At which pressure does the density of BP (wurtzite) come to 3.07 g/cm³, within 0.01 g/cm³? We answer this with PET-OMAD-S runs in UPET. The setup allows runs at 0, 4, 8 and 16 GPa and at no other settings.

We begin with 0 GPa, which yields 3.00 g/cm³. The value so far is too low. Since pressure raises the density, the next run moves to 8 GPa, which gives 3.14 g/cm³.

The linear estimate from the last two runs points to 4.0 GPa. We run at 4 GPa, the closest setting we have, and get 3.07 g/cm³. That is within the tolerance. The search takes three runs in total.